At which pressure does Mn3Si (Pm-3n) reach a maximum atomic spin moment of 0.72 μB, within 0.01 μB? This is answered with OFR2 calculations in VASP 6.6.1. The geometries used here come from an earlier relaxation with PBEsol. Only the settings 0, 2, 4, 6 and 8 GPa are available for calculation.

The first run, at 0 GPa, gives 0.79 μB. A value that is too high at the end of the range leaves only one direction open. This was the case for the first run. The next run used 2 GPa. The calculation gave 0.76 μB. The last two runs, joined by a straight line, point to about 4.7 GPa. The closest available setting, 4 GPa, gives 0.74 μB. Drawing a straight line through the last two runs gives about 6.0 GPa. At 6 GPa, the nearest available setting, the result is 0.72 μB. The deviation from 0.72 μB is within the tolerance. In total, the search took four runs.